The aim is to find the biaxial strain in the (0001) plane at which the minimum direct gap of Na5BrCl4 (R-3m) reaches 4.183 eV, within 0.005 eV, using PBEsol calculations in VASP 6.6.1. For now, the runs are limited to the settings -2.4, -1.2, 0, +1.2 and +2.4 %.

At 0 %, the first result is 4.159 eV.

The result lies below the target. To find out which way to move, a second run is made at +2.4 %, giving 4.197 eV.

Using a straight line through the two latest results gives about +1.5 %, and the run at +1.2 %, the nearest setting, gives 4.182 eV.

This lies within the tolerance, so the search ends here.